We sought the biaxial strain in the (100) plane at which the mean nearest-neighbour distance of SrCuO2 (P4/mmm) reaches 2.0877 Å, within 0.0020 Å, using PBEsol calculations in the unnamed code. Within this study, runs can be made at -3.6, -2.4, -1.2 and 0 % and at no other setting.

Our initial setting of 0 % gives 2.1043 Å. At this stage the result was too high. It is known that stretching a crystal usually moves its atoms apart, so -2.4 % was chosen next, giving 2.0734 Å. Linear estimation from the last two results places the target near -1.3 %, so we ran -1.2 %, which yields 2.0887 Å. Since this result is within the tolerance, no further runs were needed. In total, the search took three runs.